### Locating a prescribed band gap within crystals of space group Imm2 that contain sulfur

This search runs through 12 crystals of space group Imm2 that contain sulfur one at a time, calculating the band gap with HSE06 in the unnamed plane-wave code, until one gives 1.478 eV within 0.080 eV. The geometries had been relaxed with r2SCAN before the present calculations.

The mean atomic mass of every candidate is already known and is listed below.

<table>
<tr><th>candidate</th><th>mean atomic mass (u)</th></tr>
<tr><td>Zn2CdS3</td><td>56.56</td></tr>
<tr><td>Cd3TeSeS</td><td>95.98</td></tr>
<tr><td>Cu2GeTeS2</td><td>65.24</td></tr>
<tr><td>Cd5TeSe3S</td><td>95.86</td></tr>
<tr><td>ZnHg2TeS2</td><td>109.71</td></tr>
<tr><td>BeHg2S3</td><td>84.40</td></tr>
<tr><td>CdHg2S3</td><td>101.63</td></tr>
<tr><td>Zn3TeSeS</td><td>72.46</td></tr>
<tr><td>Hg5TeSe3S</td><td>139.95</td></tr>
<tr><td>Mg5TeSe3S</td><td>51.81</td></tr>
<tr><td>MgHg2S3</td><td>86.94</td></tr>
<tr><td>Zn5TeSe3S</td><td>72.35</td></tr>
</table>

Previous results on crystals of space group Imm2 that contain sulfur indicate that the band gap is mostly smaller when the mean atomic mass is higher. This trend directs the search. Run 1: Cd5TeSe3S, with a band gap of 1.344 eV. This is too low, so the next candidate has a lower mean atomic mass: MgHg2S3, with 86.94 u. It gives 1.511 eV. This crystal is the one sought, and the search stops after two runs.